The density of WMoSe2S2 (P3m1) depends on the strain along [11-20] under uniaxial stress, and LDA runs in SIESTA 5.4.2 are used to find where it reaches 7.52 g/cm³, within 0.01 g/cm³. The workflow accepts -1, 0, +1 and +2 % as settings and no others.

The search starts at 0 %, where the result is 7.61 g/cm³. It is known that stretching a crystal usually lowers its density. As the value so far is too high, +1 % is the appropriate next setting. It yields 7.57 g/cm³.

Drawing a straight line through the last two results puts the target near +2.3 %. The next run uses +2 % and gives 7.52 g/cm³. The result matches the target 7.52 g/cm³ within the tolerance, so no further runs are needed.